A formation energy of −1.812 eV/atom, within 0.070 eV/atom, is the target for a search among 12 crystals of four elements. The calculations use PBE in VASP, one candidate after another.

Earlier calculations give the mean nearest-neighbour distance of each candidate:

```
candidate    structure  mean nearest-neighbour distance (Å)
Hf2Ti2MoN5         R3m                                2.182
Ti8Al2C3N3       P-3m1                                2.193
ScGa2BiO6           R3                                2.022
Pb2AsPS6          C2/m                                2.466
Sb2As2Te5Se         Pm                                2.834
Ga2In3As4P        Imm2                                2.566
HfFe2PbO6           R3                                2.023
GaPt12GeSn2     I4/mmm                                2.796
Zn3CdTe2Se2      P-4m2                                2.598
TiVW2N2           Imm2                                2.075
HgPbTeSe          P3m1                                2.841
Ti2NbMoN4         P3m1                                2.152
```

For crystals of four elements, earlier results link a larger mean nearest-neighbour distance to a higher formation energy in most cases. The choice of the next candidate follows this trend. The search starts with ScGa2BiO6, which gives −2.028 eV/atom. Too low, so the search moves to a larger mean nearest-neighbour distance. The choice is Ti2NbMoN4, with 2.152 Å, which gives −1.092 eV/atom. The last two results, joined by a straight line, call for a mean nearest-neighbour distance near 2.052 Å. Among those left, TiVW2N2 (2.075 Å) is closest. It gives −0.628 eV/atom. For TiVW2N2, the result moved the wrong way. The mean nearest-neighbour distance is therefore not the only guide. Since the value lies above the target, HfFe2PbO6 is chosen next for its smaller mean nearest-neighbour distance of 2.023 Å. It yields −1.835 eV/atom. Its result meets the target of −1.812 eV/atom within the tolerance, and the search among the crystals ends.